### ZrPCl (P3m1): the biaxial strain in the (0001) plane for a given volume per atom

This search looks for the biaxial strain in the (0001) plane that gives ZrPCl (P3m1) a volume per atom of 23.0 Å³ ± 0.1 Å³. The runs are made with r2SCAN+rVV10 in VASP 6.6.1. Results can be obtained at -2.4, -1.2, 0, +1.2 and +2.4 % only.

At -1.2 %, the first calculation gives 23.5 Å³.

So far the value is too high. It is known that stretching a crystal usually gives it more volume. This points to -2.4 % as the next setting. The result is 23.0 Å³.

This lies within the tolerance. The search ends after two runs.